Here is how I looked for the pressure that brings the volume per atom of C (diamond) to 5.564 Å³, within 0.005 Å³. All runs used LCBOP in LAMMPS. Keep in mind that the calculations can only be done at 0, 2, 4, 6 and 8 GPa.

Starting at 0 GPa, the calculation gave 5.665 Å³. With the current value too high, and given that pressure lowers the volume per atom, the sensible next step was 4 GPa. It produced 5.614 Å³. Drawing a straight line through the last two results puts the target near 7.9 GPa, so I went to the closest setting, 8 GPa, and got 5.567 Å³. That was close enough, so the search ended after three runs.

For reference, here are all of these runs in a table, in the order they were done.

```
pressure (GPa)  volume per atom (Å³)
0                              5.665
4                              5.614
8                              5.567
```